The task is to find, among 10 crystals of space group Pmmm, a crystal whose formation energy is −2.02 eV/atom to within 0.06 eV/atom. Each candidate is calculated in turn with SevenNet-0+D3(BJ), using SevenNet. The table below lists the mean nearest-neighbour distance of every candidate, taken from earlier calculations.

```
candidate      mean nearest-neighbour distance (Å)
SiGeSn2O8                                    1.913
HfTiO4                                       2.003
SrHfTiPbO6                                   2.154
GeSnO4                                       1.962
ZrHfTi2O8                                    2.005
BaSrHfTiO6                                   2.170
ZrTiO4                                       2.010
Hf4SiGeSn2O16                                1.947
SnSiO4                                       1.878
BaSrTiSnO6                                   2.161
```

Earlier results for crystals of space group Pmmm show that those with a larger mean nearest-neighbour distance mostly have a lower formation energy, and we use this to guide the choice of candidates. The first candidate is Hf4SiGeSn2O16, and the calculation gives −2.77 eV/atom. The result lies below the target. Following the rule of thumb, we pick a crystal whose mean nearest-neighbour distance is smaller, namely SnSiO4 (1.878 Å), and obtain −2.04 eV/atom. This is the crystal we wanted, found after two runs.